We run Quantum ESPRESSO 7.5 with PBE on SiC (P3m1) and change the biaxial strain in the (0001) plane until the mean nearest-neighbour distance lands on 1.874 Å, within 0.002 Å. Here the calculations cover -1.5, 0, +1.5 and +3 % and no other settings.

We begin with 0 %, which gives 1.894 Å.

Right now we are too high. Here the physics helps: stretching a crystal usually moves its atoms apart. That points us to −1.5 %, which gives 1.873 Å. Close enough: the result sits within the tolerance, so the search ends here.